Adjusting biaxial strain in the (100) plane to reach a chosen mean nearest-neighbour distance in Bi4AsTe4I (C2/m)

This search looks for the biaxial strain in the (100) plane at which Bi4AsTe4I (C2/m) reaches a mean nearest-neighbour distance of 3.109 Å, within 0.001 Å. I ran the calculations with PBE+D3 in CP2K 2026.2. Calculations can be carried out at 0, +1, +2 and +3 % and at no other setting.

The first run, at +1 %, gave 3.099 Å.

So far the result is too low. It is known that stretching a crystal usually moves its atoms apart. On that basis I continued with +2 %, which gave 3.109 Å.

The result lies within the tolerance of the target, so no further runs are needed.